# Al2GaInN4 (P4/mmm): pressure required for a given mean nearest-neighbour distance

Objective: a mean nearest-neighbour distance of 2.0345 Å ± 0.0008 Å for Al2GaInN4 (P4/mmm), reached by adjusting the pressure. Method: PBEsol, run in VASP. The available settings are limited to 0, 2, 4 and 8 GPa, and no runs are possible in between.

Starting at 8 GPa, the result is 2.0222 Å.

Status: the value is too low. It is known that pressure usually brings the atoms closer together. Setting 2 GPa lies on the side this indicates, and its result is 2.0346 Å.

That meets the target of 2.0345 Å within the set tolerance, so no further runs are needed.